Among 12 crystals of space group P6_3/mmc that contain palladium, one with a formation energy of -0.7240 eV/atom within 0.0400 eV/atom is sought. PBEsol calculations in VASP treat one candidate at a time. The table lists the mean nearest-neighbour distance of every candidate, taken from earlier calculations.

| candidate | mean nearest-neighbour distance (Å) |
|---|---|
| HfAlPd2 | 2.623 |
| NdAl3NiPd | 2.648 |
| YAl3NiPd | 2.628 |
| Pd2Ge | 2.569 |
| SrPdAs | 2.738 |
| PdIrGe | 2.553 |
| NiPdSi | 2.410 |
| TiPdN2 | 2.122 |
| CePdAs | 2.702 |
| Ni2Pd | 2.412 |
| InAuPd | 2.708 |
| PdPt2 | 2.595 |

In earlier results for crystals of space group P6_3/mmc that contain palladium, those whose mean nearest-neighbour distance is larger mostly have a lower formation energy. The selection follows this rule, restricted to crystals of space group P6_3/mmc that contain palladium.

The first candidate is PdIrGe, with a formation energy of -0.1171 eV/atom.

Above target, so a larger mean nearest-neighbour distance is needed. SrPdAs, at 2.738 Å, gives -0.9584 eV/atom.

A linear estimate through the last two points gives a mean nearest-neighbour distance of about 2.686 Å, so CePdAs, at 2.702 Å, is next. It yields -1.0878 eV/atom.

CePdAs goes against the expected trend and lands further from the target. The mean nearest-neighbour distance alone does not decide, and the search goes on. The next candidate, Pd2Ge, has a smaller mean nearest-neighbour distance of 2.569 Å and gives -0.4392 eV/atom.

The last two results, joined by a straight line, point to a mean nearest-neighbour distance of about 2.627 Å. Of the remaining crystals, YAl3NiPd (2.628 Å) is nearest, with -0.7452 eV/atom.

The value lies within the tolerance, so this crystal is the answer to the search.